### A target maximum gap near the Fermi level among point defects in crystals that contain silicon

Which of 11 point defects in crystals that contain silicon has a maximum gap near the Fermi level of 1.38 eV, within 0.20 eV? The maximum gap near the Fermi level is calculated with PBEsol in Quantum ESPRESSO for one candidate at a time. Earlier calculations provide the distance to the site's neighbours for all candidates. These values are collected below.

| candidate | crystal structure | defect | mean distance to neighbours (Å) |
|---|---|---|---|
| SiGe | zinc blende | 12.5% Ga | 2.4099 |
| TiSi2C3 | P3m1 | Ta-doped, cell of 48 atoms | 2.0222 |
| SiC | zinc blende | Al-doped, cell of 32 atoms | 1.9829 |
| Hf2SiSnO8 | I-4m2 | In-doped, cell of 48 atoms | 1.9934 |
| Mg2SiSnN4 | I-4 | 25% S | 2.2946 |
| Si4SnC5 | P3m1 | B-doped, cell of 30 atoms | 1.7723 |
| Zr2HfSiO8 | I-4 | Ga-doped, cell of 48 atoms | 1.8548 |
| Si | diamond | 1.85% Al | 2.4121 |
| SiO2 | C2 | 12.5% N | 1.6828 |
| SiGeSn2O8 | Cmmm | Sb-doped, cell of 48 atoms | 2.0486 |
| SiSnC2 | P3m1 | Ga-doped, cell of 32 atoms | 2.0673 |

For point defects in crystals that contain silicon, earlier results indicate that the distance to the site's neighbours and the maximum gap near the Fermi level mostly move in opposite directions: a larger distance to the site's neighbours tends to accompany a smaller value of maximum gap near the Fermi level. The choice of candidates follows this.

1. The first candidate is Si with 1.85% Al, with a maximum gap near the Fermi level of 0.38 eV.
2. This result is too low, so the next candidate has a smaller distance to the site's neighbours: Mg2SiSnN4 with 25% S, with 2.2946 Å. It gives 0.87 eV.
3. To raise the value, the next candidate is Ga-doped SiSnC2, with a smaller distance to the site's neighbours of 2.0673 Å. Its result is 1.27 eV.

This crystal fulfils the condition, which concludes the search.